We want the minimum direct gap of HfSnO4 (I4_1/a) to be 4.12 eV, give or take 0.02 eV. The setting we change is the pressure. Each run is an r2SCAN calculation in VASP. The calculations can be done at 0, 4, 8 and 12 GPa. No other settings are available.

First run: at 0 GPa, we get 3.83 eV. Since the first setting was at the end of the list and gave a value that is too low, the remaining settings all lie on one side. We take 4 GPa. The result is 3.97 eV.

A straight line through the last two points meets the target at roughly 8.3 GPa. So we try 8 GPa next. The result is 4.11 eV. This is close enough to the target of 4.12 eV, and we stop after three runs.